### Matching a target transverse speed of sound within a set of crystals that contain bromine

Here the search is over 9 crystals that contain bromine for a transverse speed of sound of 2.090 km/s, allowing 0.050 km/s. The calculations are done one at a time with PET-MAD-S 1.6 in UPET 0.3.1.

Here is the mean atomic mass of every candidate, which is already available.

| candidate | structure | mean atomic mass (u) |
|---|---|---|
| Li4BrN | R-3m | 20 |
| LiCuBrCl | P3m1 | 46 |
| Ag3SBr | R3 | 87 |
| NaBr | NiAs type | 51 |
| CsBr | CsCl type | 106 |
| Na3LiAgBr2Cl3 | Imm2 | 45 |
| Na3Li3Br2Cl4 | C2/m | 33 |
| SrCaAsBr | P4/mmm | 71 |
| Mg2AsBr | R3m | 51 |

In crystals that contain bromine, the mean atomic mass and transverse speed of sound have tended to move in opposite directions in earlier results: a higher mean atomic mass mostly means a lower transverse speed of sound. That guides the search. The first candidate is LiCuBrCl, with a transverse speed of sound of 1.649 km/s. That falls short, so the next candidate is Li4BrN, with a lower mean atomic mass of 20 u. Its result is 3.458 km/s. Drawing a straight line through the last two points, the target corresponds to a mean atomic mass near 40 u. The nearest remaining crystal is Na3LiAgBr2Cl3 (45 u), which gives 2.088 km/s. That is within tolerance, so this crystal is the answer to the search.